Sought: a crystal among 13 crystals that contain oxygen with a band gap of 3.25 eV, to within 0.20 eV. Calculations use HSE06@PBE in GPAW 26.7.0, one candidate after another. Geometries come from a prior relaxation with PBE+D3(BJ).

Known for all candidates is the mean atomic mass, listed here:

```
candidate          mean atomic mass (u)
Si3Bi2O9 (P6_3/m)                 46.16
ZnPb3O4 (P4mm)                    93.87
Nb2O5 (C2/c)                      37.97
NbI2O (C2)                        90.68
H2O (Cmc2_1)                       6.00
MoSnTeO8 (P3m1)                   42.75
BiClO (Pnma)                      86.81
HfSb2H2O6 (P-3m1)                 47.27
TeSeO6 (C2)                       37.82
LiHO (P4/nmm)                      7.98
YBiTeO2 (I4mm)                    91.50
ZnSn5O6 (P4mm)                    62.91
In2BrClO2 (Pmm2)                  62.83
```

The choice rests on earlier results for crystals that contain oxygen, in which a higher mean atomic mass mostly comes with a smaller band gap. First up is Si3Bi2O9, with a result of 4.83 eV. Since the value is too high, ZnSn5O6 follows, with its higher mean atomic mass of 62.91 u. The result is 0.99 eV. A linear estimate puts the target near a mean atomic mass of 53.05 u, so HfSb2H2O6, the nearest remaining at 47.27 u, comes next. The result is 4.61 eV. The last two results, joined by a straight line, suggest a mean atomic mass of about 53.15 u. Among the remaining crystals, In2BrClO2 at 62.83 u is closest. It gives 3.15 eV. It is therefore the crystal that was sought, and no further candidates need checking.